Finding the biaxial strain in the (0001) plane that gives Cd2HgF6 (P-3m1) a desired in-plane stress

Calculations with PBEsol in GPAW are used to determine the biaxial strain in the (0001) plane at which Cd2HgF6 (P-3m1) reaches an in-plane stress of 1.077 GPa, allowing a deviation of 0.200 GPa. Calculations are available only at -3, -1.5, +1.5 and +3 %, so the answer can be given only in terms of these settings.

The first setting tried is +3 %, which gives 2.336 GPa. It is established that more stretching needs more tensile stress. As the value found up to this point is too high, the search continued at -1.5 %, where the calculation gave -1.323 GPa. A linear estimate based on the last two runs puts the target near +1.5 %. Since the closest setting available is +1.5 %, the run is made there, with a result of 1.209 GPa. This lies within the tolerance of the target, and the search therefore ends here.

The runs described above are collected in the table below, in the order in which they were carried out.

| strain (%) | in-plane stress (GPa) |
|---|---|
| 3 | 2.336 |
| -1.5 | -1.323 |
| 1.5 | 1.209 |